Strain along [110] under uniaxial stress as a route to a target volume per atom in Ti2N (rutile)

For Ti2N (rutile), the aim is a volume per atom of 11.877 Å³, within 0.009 Å³, and the strain along [110] under uniaxial stress needed for it is sought through calculations with LDA in VASP. Runs could be performed at 0, +0.8, +1.6 and +2.4 % and at no other settings.

A first calculation at 0 % gives 11.766 Å³.

Here the value was too low, and stretching a crystal usually gives it more volume. The next setting chosen on that basis was +0.8 %, giving 11.824 Å³.

On a straight line through the two latest results, the target falls at about +1.53 %, and the run at +1.6 %, the nearest available setting, gives 11.883 Å³.

That result is within the tolerance, and no further runs were needed.